The lattice parameter a of AgRu (Cmmm) should come to 2.731 Å, within 0.001 Å. The question is which pressure achieves this, and PBEsol calculations in VASP settle it. The calculations could be run only at 0, 3, 6 and 9 GPa.

We start at 0 GPa. The result is 2.754 Å. The value stands too high at this point. Because pressure usually shortens the lattice parameters, the right move is clear. The search goes to 6 GPa. There it finds 2.738 Å. A straight line through the last two runs reaches the target at about 8.6 GPa. The nearest available setting is 9 GPa, which gives 2.731 Å. That is within the tolerance, so the search ends here.